For SrSnO3 (cubic perovskite), we look for the biaxial strain in the (111) plane at which the density comes to 5.89 g/cm³ within 0.02 g/cm³. All runs use BLYP+D3(BJ) and are done in SIESTA 5.4.2. Runs can be done at -1.5, 0, +1.5 and +3 %, but not at any setting in between or beyond.

At 0 %, the first result is 6.02 g/cm³. So far the value is too high. Since stretching a crystal usually lowers its density, the next setting to try is +3 %, which gives 5.78 g/cm³. A straight line through the last two runs reaches the target at about +1.6 %. The nearest available setting is +1.5 %, which gives 5.90 g/cm³. With 5.90 g/cm³ at +1.5 %, the target of 5.89 g/cm³ is met after three runs.